### Screening crystals that contain manganese for a chosen maximum zone-centre phonon frequency without LO shift

Which of 16 crystals that contain manganese has a maximum zone-centre phonon frequency without LO shift of 173.93 cm⁻¹, within 20.00 cm⁻¹? The maximum zone-centre phonon frequency without LO shift is computed one candidate at a time with PET-OMat-S in UPET 0.3.1. Here are the candidates with their volume per atom, taken from earlier calculations:

```
candidate          volume per atom (Å³)
MnGaNi2 (Heusler)                 12.12
Mn3FeNi4 (P4/mmm)                 12.00
MnCrInCu (P4mm)                   15.95
Li2VMn3O8 (C2/m)                  10.71
MnFeCo3Ni3 (Pmm2)                 11.10
MnFe2Co (P3m1)                    10.31
MnFeSb (P-62m)                    15.78
Mn2Pd (P-3m1)                     14.55
Mn2CoAuSb2 (R3m)                  19.23
Mn4Ni5Pt (P4/mmm)                 12.44
MnFe3Co2Ni6 (Pm)                  11.22
MnSnO3 (R3c)                      12.31
MnInNiAu (F-43m)                  16.06
MnFeNiPd (Pmm2)                   13.08
ZrTi2MnO6 (R3)                    11.52
MnFeCo2 (Cmm2)                    11.29
```

The choice uses a trend from earlier results for crystals that contain manganese: where the volume per atom is larger, the maximum zone-centre phonon frequency without LO shift is mostly lower.

The first candidate is MnFe3Co2Ni6, with a maximum zone-centre phonon frequency without LO shift of 287.55 cm⁻¹. Too high. A larger volume per atom should help, so MnFeNiPd (13.08 Å³) comes next and yields 248.73 cm⁻¹. A straight line through the last two results puts the target at a volume per atom of about 16.66 Å³. Closest among those left is MnInNiAu (16.06 Å³), which gives 163.86 cm⁻¹. It matches 173.93 cm⁻¹, which ends the search after three runs.